# Screening crystals of three elements for a target minimum direct gap

Using GPAW 26.7.0 with MS2, we screen 10 crystals of three elements one by one for a minimum direct gap of 1.94 eV within 0.10 eV. The calculations use structures previously relaxed with PBEsol. The table gives the known mean atomic mass of every candidate.

| candidate | structure | mean atomic mass (u) |
|---|---|---|
| Ga2InP3 | Imm2 | 58 |
| GaCuS2 | P6_3/mmc | 49 |
| Si3SnO8 | C2/m | 28 |
| Sr2IN | R-3m | 79 |
| ScInN2 | P-4m2 | 47 |
| Mg2SeS | P-4m2 | 40 |
| RbTlBr4 | P2_1/c | 102 |
| Al5Ga3N8 | Cm | 29 |
| MgZn2Se3 | I-4m2 | 65 |
| AlIn2Sb3 | I-4m2 | 104 |

Guided by earlier results, in which crystals of three elements with a higher mean atomic mass mostly show a smaller minimum direct gap, the search proceeds accordingly.

The calculation begins with Ga2InP3 and yields 1.83 eV. The value is too low. GaCuS2, with a lower mean atomic mass (49 u), gives 0.88 eV. Against the rule of thumb, the value for GaCuS2 moved away from the target. The mean atomic mass is therefore only a partial guide, and the search proceeds. To raise the result, the next candidate has a lower mean atomic mass: Si3SnO8 at 28 u, yielding 3.90 eV. From a straight line through the last two points, the target lies at a mean atomic mass near 42 u. We calculate Mg2SeS (40 u) and obtain 3.48 eV. This is too high, so a crystal with a higher mean atomic mass follows: ScInN2 (47 u), giving 1.95 eV. This is the crystal sought, found after five runs.